To find the thickness of a hydrogen-capped film with (110) faces that gives SiC (zinc blende) an ionisation energy of 5.74 eV (within 0.01 eV), I ran GPAW 26.7.0 with HSE06@PBE at several settings. I didn't relax the structures with the method used here. They had been relaxed with PBEsol beforehand. Keep in mind that the settings are limited to 4.6, 6.2, 7.7 and 9.2 Å.

First I tried 4.6 Å. The result was 5.88 eV.

My first run was at an end of the range. The value came out too high. That leaves settings on one side only, so I moved to 6.2 Å. It gives 5.80 eV.

The step helped but fell short. So I went further, to 9.2 Å. That gave 5.72 eV.

The target sits between what 6.2 Å and 9.2 Å gave. A run at 7.7 Å, between them, gave 5.74 eV.

This lies within the tolerance of the target. The search took four runs.